Among 15 crystals that contain lanthanum, the task is to identify a crystal whose Fermi velocity equals 3.898 ×10⁵ m/s within 0.200 ×10⁵ m/s. Each candidate in turn is calculated with PBE in GPAW.

Earlier calculations give the volume per atom for each candidate, as shown in the following table.

| candidate | volume per atom (Å³) |
|---|---|
| LaZnAg (P-6m2) | 23.9 |
| Li2LaPb (Heusler) | 22.7 |
| La2GaCu (P4/mmm) | 25.8 |
| LaH2 (fluorite) | 15.1 |
| LaC2 (I4/mmm) | 17.1 |
| La2CuSi (P4/mmm) | 25.0 |
| LaInGe (P-6m2) | 26.5 |
| La2MgCu (P4/mmm) | 27.8 |
| LaPd3 (Cu3Au type) | 19.0 |
| LaAu3 (P4/mmm) | 23.1 |
| LaAlGe (P-6m2) | 23.8 |
| LaGaGe (P-6m2) | 23.7 |
| Li2LaSn (Heusler) | 21.8 |
| LaNbC2 (P4/mmm) | 14.9 |
| Li3La (P4/mmm) | 27.0 |

For crystals that contain lanthanum, it is known from earlier results that the volume per atom and the Fermi velocity mostly move in opposite directions: those with a larger volume per atom tend to have a lower Fermi velocity. This served as a guide in choosing.

The search begins with LaH2, for which the calculation gives 4.986 ×10⁵ m/s.

The value exceeds the target, and the search therefore moves to a larger volume per atom. For LaC2, with a volume per atom of 17.1 Å³, the result is 7.121 ×10⁵ m/s.

Against the rule of thumb, LaC2 lies further from the target than the previous candidate. Evidently the volume per atom is not all that counts, and further candidates are considered. With the result too high, La2CuSi is chosen next for its larger volume per atom of 25.0 Å³. It gives 3.384 ×10⁵ m/s.

A straight line through the last two results puts the target at a volume per atom of about 23.9 Å³. Of the remaining candidates, LaZnAg comes nearest, with 23.9 Å³, and it gives 3.852 ×10⁵ m/s.

Since this lies within the tolerance, the crystal in question is the one sought, and the search stops after four runs.